### Search over pressure for a target density in Cd (hcp)

At which pressure does the density of Cd (hcp) come to 8.54 g/cm³, within 0.03 g/cm³? This is determined by calculations with SevenNet-0 in SevenNet. Only 0, 1, 2 and 3 GPa are available as settings for the runs.

Starting at 1 GPa, the result is 8.34 g/cm³.

The result so far is too low, and pressure raises the density. On that basis the search continues with 2 GPa, which returns 8.52 g/cm³. The search ends here, since the result is close enough to the target. Total: two runs.